## Finding the biaxial strain in the (0001) plane that gives ZnHgSeS (R3m) a set density

Task: find the biaxial strain in the (0001) plane at which the density of ZnHgSeS (R3m) reaches 6.145 g/cm³ within 0.008 g/cm³, using CHGNet 0.3.0 calculations in the chgnet package. The calculations can be run at 0, +1, +2 and +3 % and at no other setting.

The run at +2 % comes out at 6.191 g/cm³.

Value too high. Since stretching a crystal usually lowers its density, next: +3 %, giving 6.143 g/cm³.

This lies within the tolerance. Done after two runs.

An interpolation between the runs gives about +2.96 % for exactly 6.145 g/cm³.